Screening crystals of space group R-3 that contain oxygen by minimum direct gap

Search over 12 crystals of space group R-3 that contain oxygen for a minimum direct gap of 6.11 eV, within 0.10 eV. One HSE06@PBE calculation per candidate, run in GPAW. The crystal structures had been relaxed with PBEsol before these calculations.

The mean atomic mass is already known for every candidate:

\begin{tabular}{lr}
\hline
candidate & mean atomic mass (u) \\
\hline
In2O3 & 55.53 \\
MgSnO3 & 38.20 \\
Ga2O3 & 37.49 \\
NaNbO3 & 32.78 \\
AlBiO3 & 56.79 \\
In6MoO12 & 51.41 \\
Al2O3 & 20.39 \\
ZnSnO3 & 46.42 \\
Zr3SnO8 & 43.36 \\
SnPbB2O6 & 44.35 \\
Ga3InO6 & 42.00 \\
Li16Ta2As8O & 40.31 \\
\hline
\end{tabular}

For crystals of space group R-3 that contain oxygen, earlier results link mean atomic mass and minimum direct gap: where the mean atomic mass is higher, the minimum direct gap is mostly smaller. This sets the order of the search.

Starting with MgSnO3: 4.59 eV. Too low, so a crystal with a lower mean atomic mass is next: NaNbO3 (mean atomic mass 32.78 u). It gives 6.13 eV. This crystal meets the target within the tolerance. The search stops here.